Using PBE+D3(BJ) in VASP 6.6.1, I look for the biaxial strain in the (001) plane at which the mean nearest-neighbour distance of Sb4Se3S3 (Pm) equals 2.605 Å, within 0.001 Å. You can choose among -1.2, 0, +1.2 and +2.4 %, since these are the settings at which runs can be done.

I begin with +1.2 %, which yields 2.608 Å. I am above the target and do not yet know in which direction to go. At 0 % I get 2.611 Å. Drawing a straight line through the last two results, I expect the target near +2.4 %. I run the closest available setting, +2.4 %, and get 2.605 Å. That is close enough to 2.605 Å, and the search ends.

The table below lists all the runs I have just described, in the order in which I made them.

| strain (%) | mean nearest-neighbour distance (Å) |
|---|---|
| 1.2 | 2.608 |
| 0 | 2.611 |
| 2.4 | 2.605 |